Target: a strain normal to the plane of -0.80 % (tolerance 0.20 %) for FeCoNiPt (Pmmm), to be reached by adjusting the biaxial strain in the (001) plane. Method PBE, code VASP. Runs are possible at -1.6, -0.8, +0.8 and +1.6 % only.

The search begins at -1.6 %, which gives 1.60 %. Because a crystal that is stretched in a plane usually gets thinner across it, a value that is too high calls for a move toward -0.8 %. That run gives 0.79 %. The last two results, joined by a straight line, reach the target at about +0.77 %. At +0.8 %, the nearest available setting, the result is -0.78 %. This is within the tolerance, and the search ends after three runs.

All runs described above are listed below in the order in which they were made.

| strain (%) | normal strain (%) |
|---|---|
| -1.6 | 1.60 |
| -0.8 | 0.79 |
| 0.8 | -0.78 |